## Finding the pressure that gives Sr2TiO4 (I4/mmm) the wanted volume per atom

At which pressure does the volume per atom of Sr2TiO4 (I4/mmm) come to 12.92 Å³, within 0.03 Å³? Calculations with PBEsol in VASP answer this. The settings that can be run are 0, 2, 4, 6 and 8 GPa, and nothing in between.

Starting at 0 GPa, the result is 13.44 Å³.
So far the result is too high, and it is known that pressure lowers the volume per atom. The search therefore continues with 2 GPa and obtains 13.25 Å³.
A straight line through the last two runs reaches the target at about 5.5 GPa. The nearest available setting is 6 GPa, which gives 12.91 Å³.
The target of 12.92 Å³ is now met within the tolerance, and the search is complete.